Selecting the share of Cl replaced by I for a given longitudinal speed of sound in KCl (rock salt)

The aim is to determine the share of Cl replaced by I at which the longitudinal speed of sound of KCl (rock salt) reaches 2.48 km/s to within 0.07 km/s. The question is addressed through calculations with PET-OMAD-S in UPET. Runs were possible at 0, 25, 50, 75 and 100 % only, and the discussion below is confined to these settings.

The search begins at 0 %, where the result is 3.90 km/s. An extreme setting was chosen for the first run, and the result exceeds the target. Consequently the search is confined to one side of the range. The next run, at 50 %, returns 3.04 km/s.

A straight line through the last two results reaches the target at about 83 %. The nearest available setting is 75 %, which gives 2.75 km/s. The straight line defined by the last two results crosses the target at roughly 98 %. The run at 100 %, the nearest setting, gives 2.46 km/s. The deviation from the target is within the tolerance. The search is accordingly complete after four runs.